Among 10 point defects in crystals that contain arsenic, a crystal with a change in volume per atom of -4.12 %, within 0.10 %, is sought. Candidates are calculated one after another with GFN1-xTB, using tblite 0.8.0. The following table gives, for each candidate, the distance to the site's neighbours taken from earlier calculations.

| candidate | crystal structure | defect | mean distance to neighbours (Å) |
|---|---|---|---|
| Al3Ga3AsP5 | Cm | Zn-doped, cell of 24 atoms | 2.52 |
| In2AsP | Cm | 11.1% Se, −1.5% biaxial strain in the (10-10) plane | 2.66 |
| Al2Ga3As2P3 | Cm | Sn-doped, cell of 30 atoms | 2.65 |
| In5As4P | R3m | Se-doped, cell of 30 atoms | 2.68 |
| AlGa5As6 | P3m1 | Pb-doped, cell of 36 atoms | 2.78 |
| GaAs | zinc blende | C-doped, cell of 32 atoms | 2.13 |
| Al3BAs4 | Amm2 | Ge-doped, cell of 32 atoms | 2.67 |
| Al2Ga4SbAs5 | Pm | Bi-doped, cell of 48 atoms | 2.62 |
| Ga3AlAs4 | Cm | 6.25% Se | 2.58 |
| Ga5SbAs4 | R3m | Zn-doped, cell of 30 atoms | 2.59 |

Earlier results for point defects in crystals that contain arsenic show that those with a larger distance to the site's neighbours mostly have a larger change in volume per atom. This guides the choice of candidates. The first candidate is Bi-doped Al2Ga4SbAs5, with a calculated change in volume per atom of 1.49 %. This is above the target, so a crystal with a smaller distance to the site's neighbours is taken next. The choice is Zn-doped Al3Ga3AsP5, whose distance to the site's neighbours is 2.52 Å, and it gives 0.69 %. As the value is too high, a candidate with a smaller distance to the site's neighbours is selected, namely C-doped GaAs, with 2.13 Å. Its result is -4.17 %. This satisfies the tolerance, so the crystal is the one sought. The search required three runs in total.